This search targets a longitudinal speed of sound of 3.456 km/s (within 0.100 km/s) among 10 crystals that contain lead. I calculate candidates one by one with MACE-MPA-0 in MACE. I start from the mean nearest-neighbour distance values of the candidates, known from earlier calculations and collected in the following table.

| candidate | structure | mean nearest-neighbour distance (Å) |
|---|---|---|
| SiGeSnPbO8 | Pmmm | 1.9306 |
| ZrSnPb2O6 | P4/mmm | 2.2379 |
| TiSnPb2O6 | P4/mmm | 2.1526 |
| CdPbS2 | P4/mmm | 2.8859 |
| MgMoPb2O6 | C2/m | 2.0966 |
| Au4PbBi | F-43m | 3.0406 |
| Li2PbO3 | Cmc2_1 | 1.9987 |
| BaNb2PbO6 | P4mm | 2.2264 |
| CdPb2Te3 | P-3m1 | 3.1770 |
| Si5PbN8 | Pm | 1.7750 |

In earlier results for crystals that contain lead, candidates with a larger mean nearest-neighbour distance mostly showed a lower longitudinal speed of sound. I choose the next candidate accordingly.

The first candidate is BaNb2PbO6, for which I obtain 5.641 km/s.

Too high. A crystal with a larger mean nearest-neighbour distance comes next, namely CdPbS2 at 2.8859 Å, which gives 3.648 km/s.

Drawing a straight line through the two most recent results, I place the target at a mean nearest-neighbour distance of about 2.9494 Å. Among those left, Au4PbBi (3.0406 Å) lies nearest and gives 2.581 km/s.

For a target of 3.456 km/s, the results so far narrow the expected mean nearest-neighbour distance to the interval from 2.8859 Å to 3.0406 Å. None of the untried candidates lies within this interval, and the search therefore ends without a hit. The best result, obtained for CdPbS2, was 3.648 km/s.